A wanted maximum zone-centre phonon frequency without LO shift among crystals that contain aluminium

Task: among 12 crystals that contain aluminium, find one with a maximum zone-centre phonon frequency without LO shift of 631 cm⁻¹, within 10 cm⁻¹. I compute one candidate at a time, using PET-MAD-S 1.6 in UPET.

Earlier calculations give the mean nearest-neighbour distance of each candidate:

```
candidate	mean nearest-neighbour distance (Å)
AlTlAs2 (P4/mmm)	2.7781
Al5PC3 (P6_3mc)	2.0371
Al3Cu2Ir (Cmmm)	2.5613
AlIn3As3P (P3m1)	2.5340
Al3SbAsP (Imm2)	2.4725
Al4GaAs5 (I-4)	2.4583
SrAl2Ga2 (Imm2)	2.7435
Al7AsP6 (R3m)	2.3752
ZnAlPd4 (Pmn2_1)	2.5613
Al6AsP5 (P3m1)	2.3765
AlGa2In3N6 (Amm2)	2.0986
Al5PtW2 (P4/mmm)	2.7251
```

Earlier results for crystals that contain aluminium show that those with a larger mean nearest-neighbour distance mostly have a lower maximum zone-centre phonon frequency without LO shift. I use this to choose candidates. First candidate: SrAl2Ga2. Result: 331 cm⁻¹. Too low a result was obtained, and the next candidate, Al6AsP5, was picked for its smaller mean nearest-neighbour distance of 2.3765 Å. Its result is 482 cm⁻¹. That is below the target. Next is AlGa2In3N6, with a smaller mean nearest-neighbour distance of 2.0986 Å. Result: 635 cm⁻¹. This crystal meets the target. Done after three runs.